Which of these 11 crystals that contain aluminium has a volume per atom of 16.72 Å³, give or take 0.40 Å³? We go through them one by one, computing the volume per atom with PET-MAD-S 1.6 in UPET. We already know the mean atomic mass of all the candidates:

| candidate | structure | mean atomic mass (u) |
|---|---|---|
| Al2Mo3 | P4/mbm | 68 |
| Li2AlAuN2 | Pmn2_1 | 44 |
| Sc8AlInN10 | P2/m | 32 |
| Sc2Ta2Al3 | P6/mmm | 76 |
| YSc4AlN6 | C2/m | 32 |
| HfZn3AlGa2 | C2/m | 77 |
| AlGaBN3 | P3m1 | 25 |
| Al2BN3 | I-4m2 | 18 |
| NbAl | I4_1/amd | 60 |
| Al2GaN3 | Cmc2_1 | 28 |
| Al5Ga3Sb4As4 | Pm | 71 |

So, going by earlier results for crystals that contain aluminium, a higher mean atomic mass mostly means a larger volume per atom, and that is how the candidate is chosen.

Beginning with Al2GaN3, we get a volume per atom of 10.74 Å³.

Since that is too low, NbAl, with a higher mean atomic mass of 60 u, is next. Result: 16.73 Å³.

So the search stops here, since this crystal is the one we were after, found after two runs.